Among 10 point defects in crystals that contain zirconium, the aim is one with a defect formation energy of 2.92 eV, give or take 0.30 eV. The defect formation energy is calculated with PBEsol in Quantum ESPRESSO 7.5 for one candidate after another. The table below lists the outward shift of the neighbours of each candidate, taken from earlier calculations.

```
candidate   crystal structure                                             defect  mean outward shift of neighbours (Å)
ZrCuSi2                P4/nmm                Si-on-Cu antisite, cell of 32 atoms                                  0.03
Zr3Ti5N4                 Amm2  Ti-on-Zr antisite (site 2 of 3), cell of 24 atoms                                 -0.08
ZrTi2Pb3O9               P4mm          O vacancy (site 2 of 6), cell of 29 atoms                                  0.25
BaZr2PbO6                Pmm2          O vacancy (6-fold site), cell of 29 atoms                                  0.11
Zr3W2Si3             P6_3/mcm                 Zr-on-W antisite, cell of 32 atoms                                  0.05
Zr2CN                    R-3m                        N vacancy, cell of 27 atoms                                  0.07
Zr2Al4C5                 R-3m                       Zr vacancy, cell of 32 atoms                                  0.12
Zr2HfCN2                P-3m1                        C vacancy, cell of 23 atoms                                  0.06
ZrSi2                    Cmcm                       Zr vacancy, cell of 29 atoms                                 -0.13
Zr2HfN3                I4/mmm                       Zr vacancy, cell of 29 atoms                                  0.08
```

Guided by earlier results for point defects in crystals that contain zirconium, the search relies on the finding that those with a larger outward shift of the neighbours mostly show a higher defect formation energy.

A calculation for the Si-on-Cu antisite in ZrCuSi2 opens the search and yields -0.14 eV.

Since the value is below the target, the Zr vacancy in Zr2Al4C5 follows, its outward shift of the neighbours of 0.12 Å being larger. It returns 8.79 eV.

Going by a straight line through the last two results, the target should sit at an outward shift of the neighbours of about 0.06 Å. Next comes the C vacancy in Zr2HfCN2 (0.06 Å), giving 1.66 eV.

A straight line through the last two results puts the target at an outward shift of the neighbours of about 0.07 Å. Of the candidates left, the N vacancy in Zr2CN comes nearest (0.07 Å), and it gives 3.18 eV.

That matches the target of 2.92 eV, so this crystal is the one sought.